# Finding the share of P replaced by As at which MnCoP (P-62m) reaches a given lattice parameter a

MnCoP (P-62m): which share of P replaced by As gives a lattice parameter a of 6.016 Å, to within 0.010 Å? Calculations with PBE in VASP 6.6.1 should answer this. Possible settings for the runs: 0, 33.3, 66.7 and 100 % only.

The first calculation, at 33.3 %, comes out at 5.913 Å. Result below target, direction not yet known. A further run at 0 % gives 5.844 Å. Reversed direction after a step the wrong way. The run at 66.7 % gives 6.017 Å. That meets the target of 6.016 Å within tolerance. No further runs needed.

All runs described above are listed below in the order in which they were made.

| share replaced (%) | a (Å) |
|---|---|
| 33.3 | 5.913 |
| 0 | 5.844 |
| 66.7 | 6.017 |